Matching a wanted band gap within crystals that contain phosphorus

The aim is to find, among 15 crystals that contain phosphorus, one with a band gap of 1.74 eV to within 0.07 eV. Each candidate is calculated in turn with r2SCAN+rVV10 in VASP. Structures used here come from earlier relaxations with r2SCAN.

The table below lists the mean atomic mass of each candidate, which is already known:

```
candidate             mean atomic mass (u)
CrP2 (C2/m)                           38.0
Ga4B2SbAsP4 (C222)                    51.8
AlGa2Sb2P (P3m1)                      73.5
ZnSiAsP (I2_12_12_1)                  49.8
Ga6Sb3AsP2 (P31m)                     76.7
K2PbP3 (R-3m)                         63.1
In2SbP (P3m1)                         95.6
TaAl2PO8 (P2)                         32.8
BaRh2P2 (I4/mmm)                      81.0
In6P5N (P31m)                         71.5
Ga7As6P (R3m)                         69.2
AlGaInSb2P (C222_1)                   81.0
Al2AsP (P3m1)                         40.0
TaNbP2 (Pmmn)                         84.0
Al7As6P (R3m)                         47.8
```

Candidates are chosen using a trend seen in earlier results for crystals that contain phosphorus. Those with a higher mean atomic mass mostly show a smaller band gap.

The first candidate is K2PbP3, and its band gap comes out as 0.00 eV. This is too low, so the next candidate has a lower mean atomic mass: TaAl2PO8, with 32.8 u. It gives 4.07 eV. From the last two results, a linear estimate points to a mean atomic mass of roughly 50.1 u. Among those left, ZnSiAsP is closest with 49.8 u. It returns 1.38 eV. The straight line through the last two results reaches the target at a mean atomic mass of about 47.5 u. Next is Al7As6P, whose mean atomic mass of 47.8 u is nearest, and the result is 1.70 eV. That meets the target of 1.74 eV within the tolerance. The search ends here, after four runs.